Runs with PET-OMAD-S in UPET 0.3.1 are used to find the biaxial strain in its plane at which MoSeS (single layer) reaches a film height of 3.391 Å. A deviation of up to 0.005 Å is accepted. Calculations are available only at 0, +1.2, +2.4 and +4.8 %.

The first run is at 0 %. It gives 3.418 Å.

A value that is too high came from the first run. That run used a setting at the end of the range. The remaining candidates all lie on one side. +1.2 % comes next. The result is 3.391 Å.

The tolerance is met. The search took two runs in total.